Here the aim is to adjust the pressure until the change in volume per atom of CuSbF4 (Cmmm) comes within 0.30 % of −2.77 %. Each run is a calculation with PBEsol in VASP 6.6.1. It should be kept in mind that runs are possible at 2, 4, 6 and 8 GPa and at no other settings.

Our starting point is 6 GPa, which gives −7.49 %. The value is below the target, but one run alone does not show which way to move. A second run at 8 GPa yields −9.31 %.

A linear estimate from the last two runs places the target near 0.8 GPa. The closest setting we can use is 2 GPa, and there the result is −2.94 %. The value agrees with the target of −2.77 % within the tolerance, which concludes the search after three runs.